This search concerns LiMg2Pt (Heusler): which biaxial strain in the (111) plane gives a volume per atom of 17.00 Å³, within 0.05 Å³? Each run is a PBE calculation in GPAW. We can only run the calculations at -1, 0, +1 and +2 %.

The search opens with a run at 0 %, which gives 16.63 Å³. The value so far is too low. Since stretching a crystal usually gives it more volume, we move to +1 %, which gives 16.90 Å³. This moved in the right direction, though not far enough. The next run is further on, at +2 %, and gives 17.16 Å³. No setting meets the tolerance. The target 17.00 Å³ falls between +1 % and +2 %, two neighbouring settings, and the closer of the two is +1 % at 16.90 Å³. Interpolating linearly between them gives about +1.4 %.